The maximum atomic spin moment of NiCu (CsCl type) as a function of thickness of a film with (110) faces

The question addressed here is at which thickness of a film with (110) faces the maximum atomic spin moment of NiCu (CsCl type) equals 0.405 μB to within 0.004 μB. Calculations with PBE in Quantum ESPRESSO are used to answer it. The available runs are restricted to the settings 4, 6, 8 and 10 Å.

A first calculation at 4 Å gives 0.483 μB.

Because the initial run was made at the extreme setting and its value was too high, the search could continue in one direction only. At 8 Å the value is 0.402 μB. This lies within the tolerance, and the search is complete after two runs.